**Selection of a crystal with a given volume per atom from crystals of space group P6_3mc**

Sought is a crystal among 10 crystals of space group P6_3mc whose volume per atom is 19.66 Å³ (within 0.40 Å³). Candidates are calculated one after the other with optB88-vdW, using VASP 6.6.1. The mean atomic mass is already known for each candidate and is listed below.

\begin{tabular}{lr}
\hline
candidate & mean atomic mass (u) \\
\hline
SiC & 20.0 \\
GeC & 42.3 \\
SnSeS & 76.6 \\
ZrSiC2 & 35.8 \\
Y2AlN3 & 41.1 \\
WC & 97.9 \\
AlIn2N3 & 49.8 \\
SnS2 & 60.9 \\
WSeS & 98.3 \\
ZnS & 48.7 \\
\hline
\end{tabular}

The candidates were chosen with the help of a trend seen in earlier results for crystals of space group P6_3mc: where the mean atomic mass is higher, the volume per atom is mostly larger as well. WC is calculated first, and its volume per atom comes out as 12.85 Å³. The result is below the target. WSeS, whose mean atomic mass is higher (98.3 u), is calculated next, and 19.68 Å³ is obtained. This crystal is therefore the one that was sought, and the search ends after two runs.